The aim is to find the pressure at which the mean nearest-neighbour distance of Ta (bcc) reaches 2.791 Å, within 0.002 Å. This is determined by a series of PBEsol calculations in Quantum ESPRESSO 7.5. Calculations are available only at the following settings: 0, 4, 8 and 12 GPa.

At 4 GPa, the initial calculation yields 2.821 Å. The result up to this point is too high. Given that pressure usually brings the atoms closer together, the setting 8 GPa is examined next. It gives 2.805 Å. According to a linear estimate based on the last two runs, the target should be met at about 11.5 GPa. At 12 GPa, the nearest setting that can be used, the result is 2.790 Å. The result lies within the tolerance, so the search is concluded.